## Finding the biaxial strain in the (111) plane at which LaTe (rock salt) reaches a wanted mean nearest-neighbour distance

At which biaxial strain in the (111) plane does the mean nearest-neighbour distance of LaTe (rock salt) reach 3.179 Å, within 0.001 Å? We answer this with PBEsol calculations in the unnamed plane-wave code. Runs can be performed at -4.5, -3, -1.5 and 0 %, but not at any intermediate setting.

Our first run is at 0 % and gives 3.195 Å. Because stretching a crystal usually moves its atoms apart, a value that is too high points toward -1.5 %. That run gives 3.190 Å. By a linear estimate the target lies near -4.8 %. The nearest setting we can use is -4.5 %, which gives 3.180 Å. The target is met at -4.5 %, with 3.180 Å, after three runs.